For Ge2Pb3Se5 (R-3m), the question is which pressure yields a lattice parameter a of 4.2061 Å, within 0.0030 Å. The answer is sought through PET-OMat-S calculations performed with UPET. Results can be obtained at 0, 0.5, 1, 1.5 and 2 GPa. Intermediate or additional settings are not available.

The run at 0 GPa returns 4.2232 Å. At this stage the result is too high. It is known that pressure usually shortens the lattice parameters. The search therefore moves to 0.5 GPa, where the value is 4.2074 Å. With 4.2074 Å at 0.5 GPa, the requirement is satisfied. In all, two runs were made.